We determine the biaxial strain in its plane at which the film height of BiTeI (single layer) reaches 3.725 Å, within 0.005 Å, using PET-OMAD-S calculations in UPET. Calculations are available only at -0.75, 0, +0.75 and +1.5 %.

A first run at 0 % returns 3.757 Å.

With the value too high and only one point available, the direction is unclear. A second run at +0.75 % gives 3.724 Å. This value falls within the tolerance, and no further runs are needed.